The aim is the thickness of a film with (111) faces at which Na2S (antifluorite) has a minimum direct gap of 2.85 eV, to within 0.01 eV. Calculations use r2SCAN in GPAW. The choice is limited to 3.8, 7.5, 11.3 and 15.1 Å, since calculations are possible at these settings and at no others.

First, 11.3 Å: the run gives 2.97 eV. That is too high, and one run does not show which way to go, so a second run follows at 15.1 Å. It gives 2.99 eV. The result moved off, so 7.5 Å is tried on the other side, giving 2.95 eV. The last step went the right way but not far enough, so 3.8 Å comes next. It gives 2.85 eV. Since the result is within the tolerance, the search ends.